Finding the share of Rb replaced by K that gives Rb3Bi (Fm-3m) a chosen density

Calculations with PBE in ABINIT determine the share of Rb replaced by K that brings the density of Rb3Bi (Fm-3m) to 3.82 g/cm³ within 0.04 g/cm³. Runs are possible only at 0, 33.3, 66.7 and 100 %.

Run 1 at 66.7 %: 3.61 g/cm³. Too low. One run does not show which way to go, so a second run at 0 %: 4.04 g/cm³. A straight line through the last two runs reaches the target at about 34 %. The nearest available setting, 33.3 %, gives 3.84 g/cm³. That matches 3.82 g/cm³ within tolerance, and the search stops here, after three runs.